We searched 8 crystals of space group Cmcm for a maximum atomic spin moment of 3.4 μB (within 0.1 μB). The maximum atomic spin moment of each candidate was computed in turn with PBEsol in GPAW.

Earlier calculations give the density of states near the Fermi level for every candidate, as summarised in the following table.

```
candidate  DOS within 0.2 eV of the Fermi level (states/eV per atom)
LaCrGe2                                                          0.6
Fe2CoPt                                                          0.8
SrCoSeO                                                          0.6
LuCrGe2                                                          0.7
SrMnTeO                                                          0.3
AlCoRu                                                           0.9
CaCoSeO                                                          0.7
BaCoSeO                                                          0.6
```

We are guided by earlier results for crystals of space group Cmcm, in which a higher density of states near the Fermi level mostly came with a smaller maximum atomic spin moment.

The first candidate is LaCrGe2, with a maximum atomic spin moment of 2.7 μB.

Being below the target, this calls for a candidate with a lower density of states near the Fermi level. SrMnTeO, at 0.3 states/eV per atom, gives 3.4 μB.

This is close enough to 3.4 μB to satisfy the tolerance, and we take this crystal as the result.